At what biaxial strain in the (0001) plane does the minimum direct gap of SiSn (wurtzite) reach 0.71 eV, within 0.02 eV? Calculations with TASK in GPAW are used to answer this. The calculations start from structures relaxed beforehand with r2SCAN. Only the settings 0, +0.75, +1.5 and +2.25 % may be used for the runs.

A first run at 0 % gives 0.84 eV. At the extreme setting used first, the value was too high. This leaves only the settings on one side to be tried. The run at +1.5 % gives 0.57 eV. A straight line through the last two runs reaches the target at about +0.72 %. The nearest available setting, +0.75 %, gives 0.70 eV. The result meets the target within the tolerance, and the search stops here, after three runs.